For MgSn5O6 (P4mm), which biaxial strain in the (001) plane brings the density to 5.450 g/cm³? We accept a result within 0.007 g/cm³. Calculations are done with rev-vdW-DF2, using VASP 6.6.1. Runs are possible only at 0, +0.75, +1.5 and +2.25 %.

First run: 0 %. Result: 5.508 g/cm³.

The current result is too high. We know that stretching a crystal usually lowers its density. So we move to +1.5 %. The result there is 5.438 g/cm³.

So the answer lies between 0 % and +1.5 %. Next we try +0.75 %. Result: 5.471 g/cm³.

We stop here with no setting found. The results for +0.75 % and +1.5 % lie on either side of 5.450 g/cm³, and no setting lies between them. Both miss the tolerance. The closest result is 5.438 g/cm³, from +1.5 %. The target would be reached at about +1.23 % on a straight line.

All runs so far are collected in the table below, in order.

\begin{tabular}{lr}
\hline
strain (\%) & density (g/cm³) \\
\hline
0 & 5.508 \\
1.5 & 5.438 \\
0.75 & 5.471 \\
\hline
\end{tabular}